At what biaxial strain in its plane does the mean nearest-neighbour distance of ZrSn2S6 (single layer) come to 2.6053 Å, within 0.0009 Å? The runs below, done with PBE in CP2K 2026.2, answer this. I should say that runs are possible at -1, -0.5, 0, +0.5 and +1 % and at nothing in between.

The first run, at 0 %, gave 2.5965 Å. The value so far is too low. Since stretching a crystal usually moves its atoms apart, the next setting belongs on the side that corrects this, so I tried +1 %, which gives 2.6056 Å. That meets the target within the tolerance, so there was no need to go further. In all, the search used two runs. Interpolating between the runs, exactly 2.6053 Å would be reached at about +0.967 %.